This search goes through 14 crystals that contain niobium to find one whose formation energy is -1.0708 eV/atom, within 0.1000 eV/atom. Candidates are run one at a time with MS2 in VASP. The following table gives the volume per atom for each candidate, as obtained in earlier calculations.

\begin{tabular}{lr}
\hline
candidate & volume per atom (Å³) \\
\hline
NbC (NiAs type) & 11.3 \\
K4Ta3NbS12 (R3m) & 23.4 \\
NbAl3Ni2 (P4/mmm) & 13.3 \\
TiNbPb2O6 (Pmm2) & 12.9 \\
NbVN2 (P-6m2) & 9.7 \\
NbAlO4 (P-4m2) & 9.9 \\
KLiNb2O6 (R32) & 12.0 \\
NbW (Cmmm) & 16.6 \\
NbWSiGe (Pmm2) & 15.7 \\
NbZn2 (cubic Laves) & 14.5 \\
Ta3NbC4 (Cmmm) & 11.1 \\
KNbO3 (P4mm) & 13.2 \\
ZrNbCN (P4/mmm) & 11.8 \\
Li2TaNbO6 (P4/m) & 11.3 \\
\hline
\end{tabular}

In earlier results for crystals that contain niobium, the formation energy has mostly been higher where the volume per atom is larger, so the volume per atom serves as a guide for picking candidates.

First up is Li2TaNbO6, with a result of -2.6647 eV/atom. That is too low, so the next candidate has a larger volume per atom: NbW, with 16.6 Å³. It gives -0.0238 eV/atom. Fitting a straight line to the last two results places the target at a volume per atom of about 14.5 Å³. NbZn2, at 14.5 Å³, is the closest of those left, and its result is -0.2205 eV/atom. The result is above the target. We move to a crystal with a smaller volume per atom, ZrNbCN at 11.8 Å³, and obtain -1.0276 eV/atom. This is the crystal the search was looking for.